A target minimum direct gap among films that contain oxygen

We have 11 films that contain oxygen and want the one whose minimum direct gap is 1.390 eV, within 0.100 eV. Each candidate gets its own PBE calculation in CP2K 2026.2, one after another.

To start with, this is the mean nearest-neighbour distance of each candidate from earlier calculations:

```
candidate,crystal structure,film,mean nearest-neighbour distance (Å)
MgCdO2(110),P4/mmm,4.6 Å,2.180
ZrHfSe2O2(010),–,"7 Å, Se at the surface",2.235
SiGeO4(110),I4_1md,4.3 Å,1.756
TiO2(110),P4_2/mnm,9.7 Å,1.902
In2O3(0001),R-3c,7.3 Å,2.101
CaHfTeO2(100),I4mm,3.8 Å,2.210
KCaCO3F(11-20),–,"8 Å, O at the surface",1.772
Ta2O5(010),Pmmn,19.5 Å,1.899
CaWO4(001),I4_1/a,11.5 Å,1.897
SiO2(0001),P3_221,10.9 Å,1.603
LaTaO4(110),C2/m,7.7 Å,1.976
```

So, going by earlier results for films that contain oxygen, a larger mean nearest-neighbour distance mostly means a smaller minimum direct gap, and that is how the candidate is chosen.

Beginning with CaWO4(001), we get a minimum direct gap of 4.087 eV.

The result is too high, so a crystal with a larger mean nearest-neighbour distance comes next: ZrHfSe2O2(010), with a mean nearest-neighbour distance of 2.235 Å. It gives 0.303 eV.

The linear estimate from the last two results is a mean nearest-neighbour distance of about 2.138 Å. Of those left, In2O3(0001) is nearest, with 2.101 Å, and it comes out at 1.450 eV.

So this is the crystal we were looking for.